Crystals of two elements: screening by volume per atom

Among 12 crystals of two elements, the one with a volume per atom of 22.28 Å³, within 1.00 Å³, is sought. Candidates are calculated one after another with revPBE+D3, using SIESTA. For each candidate, the mean atomic mass is known in advance. The values are:

| candidate | structure | mean atomic mass (u) |
|---|---|---|
| GaSe | P-6m2 | 74.3 |
| GaS | P-6m2 | 50.9 |
| CaCl2 | fluorite | 37.0 |
| LaBr3 | P6_3/m | 94.7 |
| Sb2S3 | R-3m | 67.9 |
| AlP | zinc blende | 29.0 |
| Si3N4 | P6_3/m | 20.0 |
| ZnF2 | Pbcn | 34.5 |
| MgI2 | R-3m | 92.7 |
| BiF3 | P6_3/mmc | 66.5 |
| HgTe | wurtzite | 164.1 |
| Ga2O3 | C2/m | 37.5 |

In selecting candidates, use was made of the observation that crystals of two elements with a higher mean atomic mass mostly have a larger volume per atom, according to earlier results.

1. The search begins with Sb2S3, which gives 24.72 Å³.
2. The result lies above the target, so GaS, whose mean atomic mass is lower at 50.9 u, is calculated next. It yields 22.03 Å³.

This crystal is therefore the one sought.